## Searching among crystals that contain germanium for a given minimum direct gap

The task is to find which of 12 crystals that contain germanium has a minimum direct gap of 3.07 eV, within 0.10 eV. The minimum direct gap is calculated for one candidate at a time, with PBE0@PBE in GPAW 26.7.0. The crystal structures had been relaxed beforehand with a different method, rev-vdW-DF2.

The following list gives the known mean atomic mass for all candidates.

```
candidate,structure,mean atomic mass (u)
GeF2,rutile,37
MgGeO2,Cmc2_1,32
GeI2,R-3m,109
ZnGeO2,C2/m,43
Ge2Sn2TeSe3,Pm,93
Ge7SnSe6S2,Pm,73
GeSiC2,P-6m2,31
SrGeS2,Pmc2_1,56
GeBi3SbTe7,P3m1,143
Ge3Sn5O8,Cm,59
ZnGeO2,P4mm,43
GeSnTeSe,Pmc2_1,99
```

For crystals that contain germanium, earlier results indicate that the mean atomic mass and the minimum direct gap mostly move in opposite directions, with a higher mean atomic mass going with a smaller minimum direct gap. We let this guide the search.

The first candidate is Ge7SnSe6S2, whose minimum direct gap comes out at 1.85 eV.

The result is too low, so we pick GeF2, which has a lower mean atomic mass of 37 u. Its calculation gives 4.94 eV.

A straight line through the last two results puts the target at a mean atomic mass of about 59 u. Of the candidates left, Ge3Sn5O8 comes nearest with 59 u, and it gives 3.14 eV.

We have therefore found the crystal in question and can stop here.